Among 14 crystals that contain erbium, we seek one whose formation energy equals -0.708 eV/atom within 0.100 eV/atom, evaluating the candidates one after another with PBE+U in VASP.

Each candidate's mean atomic mass, already known, appears in the table below.

| candidate | mean atomic mass (u) |
|---|---|
| EuEr4Rh6Sn18 (F-43m) | 123 |
| GdErSn (P6_3/mmc) | 148 |
| Gd4ErRe2C7 (Cmmm) | 89 |
| ErFe3B4O12 (R32) | 29 |
| Eu2ErSi4 (Cmcm) | 83 |
| TbErFe2O6 (P1) | 53 |
| EuEr2Mn9 (R-3m) | 82 |
| ErVO3 (Pnma) | 53 |
| Er3YV4O16 (C222) | 44 |
| Ba2ErNi3O8 (P4/mmm) | 53 |
| Gd2Er4Zn2Si7 (C2/m) | 87 |
| Eu2ErTaO6 (Fm-3m) | 75 |
| GdErIr2Ge4 (Immm) | 125 |
| LiEuErSe3 (C2/m) | 94 |

Previous results for crystals that contain erbium suggest that their formation energy mostly rises with the mean atomic mass, being higher where the mean atomic mass is higher. This relation guided which candidates were tried. Starting with LiEuErSe3, the calculated formation energy is -2.033 eV/atom. To raise the result, we choose a crystal with a higher mean atomic mass, GdErIr2Ge4 at 125 u, which gives -0.766 eV/atom. The search ends with GdErIr2Ge4, whose result of -0.766 eV/atom meets the target of -0.708 eV/atom, after two runs.